### Matching a wanted band gap within crystals of 5 elements

This search runs through 9 crystals of 5 elements one by one. It stops at a band gap of 0.640 eV, within 0.100 eV. All calculations use PBEsol in the unnamed plane-wave code. The mean atomic mass of all candidates is already at hand:

| candidate | mean atomic mass (u) |
|---|---|
| ZnBe2CdTe3Se (Cm) | 82.20 |
| Mg2Cd2SiSnO8 (Imm2) | 39.16 |
| ScInSiGeO7 (P1) | 33.86 |
| Al6Ag2As3PTe4 (Fmm2) | 71.49 |
| Li4Mg2SiGeO8 (Pm) | 19.07 |
| In2Cu2TeSeS2 (P1) | 78.43 |
| CdCu2PbTeS3 (Cm) | 83.81 |
| KLaTaFeO6 (P4mm) | 51.08 |
| MgCu2SiSe3S (Cm) | 56.06 |

The choice is guided by earlier results for crystals of 5 elements. There, a higher mean atomic mass usually means a smaller band gap.

The first candidate is CdCu2PbTeS3. Its band gap comes out at 0.000 eV. The result falls short of the target. So the search moves to a lower mean atomic mass, picking In2Cu2TeSeS2 (78.43 u). The result is 0.000 eV. This undershoots. The search turns to Al6Ag2As3PTe4, whose mean atomic mass is lower at 71.49 u. The result is 0.692 eV. This is the crystal sought. The search ends.